The aim is to find which of 9 sheets that contain selenium has an interlayer binding energy of 0.2850 J/m², to within 0.0100 J/m². The interlayer binding energy is calculated with PBE+D3(BJ) in VASP, one candidate at a time.

Values of the layer spacing for all candidates, obtained in earlier calculations, are collected in the table below.

```
candidate                           form  layer spacing (Å)
TaSe2               parallel, Se over Se              6.840
ZrTeSe              parallel, Te over Se              7.211
SbAsTeSe2           parallel, Se over As              9.768
PtSe2      parallel, Se over a deeper Se              4.980
WTeSe                parallel, Te over W              6.687
TiSe2      parallel, Se over a deeper Se              5.939
ZnSnSe2             parallel, Se over Zn              7.872
GaInSeS          turned 180°, Se over Ga              8.114
NiPtSe2          turned 180°, Se over Pt              6.381
```

Earlier results for sheets that contain selenium show that those with a larger layer spacing mostly have a lower interlayer binding energy. This trend, which holds for sheets that contain selenium, guides the choice of candidates.

The first calculation, for ZnSnSe2, yields 0.3133 J/m². The value is too high. A crystal with a larger layer spacing is taken next, GaInSeS (8.114 Å), and gives 0.2861 J/m². The crystal sought has therefore been found, after two runs.